Which of 9 crystals that contain aluminium has a minimum direct gap of 8.894 eV, within 0.200 eV? To find out, we calculate the minimum direct gap with mBJ in VASP, one candidate at a time. The crystal structures were relaxed beforehand with LDA, a different method from the one used for these values. Each candidate's mean atomic mass is known in advance, as the table shows:

```
candidate  structure  mean atomic mass (u)
TaAlPb2O6     P4/mmm                    72
Al5InN6        P-3m1                    28
LiAlO2          R-3m                    16
Al2InSb3        P3m1                    89
Ca2TaAlO6     P4/mmm                    38
Al2InP3         P3m1                    44
Al2InAs3        P3m1                    66
AlSb        wurtzite                    74
Al2O3           C2/m                    20
```

Among crystals that contain aluminium, a higher mean atomic mass has mostly gone together with a smaller minimum direct gap in earlier results. That helps decide which candidate to try.

Al5InN6 goes first, and its minimum direct gap comes out at 4.484 eV. That falls short of the target, which points to a lower mean atomic mass. The choice is LiAlO2, with a mean atomic mass of 16 u, and it comes out at 8.799 eV. This crystal fits the target of 8.894 eV, and the search ends here.